The goal is to find the biaxial strain in the (001) plane that brings the volume per atom of InP (zinc blende) to 26.773 Å³, with a tolerance of 0.050 Å³. Each run is a PET-OMat-S calculation in UPET. The available runs cover -1, 0, +1 and +2 %, and no other settings.

At 0 %, the first calculation gives 26.451 Å³. So far the value is too low. Since stretching a crystal usually gives it more volume, the next run uses +2 %, which gives 26.927 Å³. Fitting a straight line through the last two runs gives about +1.4 % for the target. The next run is therefore at +1 %, the nearest available setting, and gives 26.689 Å³. Between +1 % and +2 % there is no other setting to try, and the target of 26.773 Å³ falls between their results. Neither result is within the tolerance. We report +1 % as the closest, with 26.689 Å³, and note that a straight line between the two results crosses 26.773 Å³ at about +1.4 %.